Searching over strain along [0001] under uniaxial stress for a target c-axis product of resistivity and mean free path in LaCu2 (P6/mmm)

Using PBEsol in the unnamed plane-wave code, I searched for the strain along [0001] under uniaxial stress that brings the c-axis product of resistivity and mean free path of LaCu2 (P6/mmm) to 16.15 ×10⁻¹⁶ Ω m², within 0.04 ×10⁻¹⁶ Ω m². The settings are limited to 0, +0.8, +1.6 and +2.4 %, so any run has to use one of them.

I started at 0 %, which gave 15.35 ×10⁻¹⁶ Ω m². The first run, made at the limit of the available settings, produced a value that was too low. All remaining candidates therefore lay on one side of it, and of these I took +0.8 %, which gave 15.47 ×10⁻¹⁶ Ω m². Closer, but not yet there. Going further, to +1.6 %, gave 15.49 ×10⁻¹⁶ Ω m². The last step went the right way but not far enough, so I went on to +2.4 %. It gave 16.14 ×10⁻¹⁶ Ω m². The value of 16.14 ×10⁻¹⁶ Ω m² at +2.4 % is close enough to 16.15 ×10⁻¹⁶ Ω m². In total I needed four runs.

Here is the complete list of runs, in the sequence in which I made them:

```
strain (%)  c-axis product of resistivity and mean free path (×10⁻¹⁶ Ω m²)
0                                                                    15.35
0.8                                                                  15.47
1.6                                                                  15.49
2.4                                                                  16.14
```